The task is to determine the share of Cd replaced by Ti that brings the lattice parameter a of CdS (wurtzite) to 4.1089 Å ± 0.0020 Å, by calculations with PBEsol in the unnamed plane-wave code. No setting other than 0, 5.56, 12.5 and 25 % is available for a run.

A first calculation at 25 % yields 4.0797 Å.

A value too low at the extreme setting leaves settings on one side only. Of these, 12.5 % comes next. Its result is 4.1081 Å.

The search ends here, after two runs. The result is within the tolerance.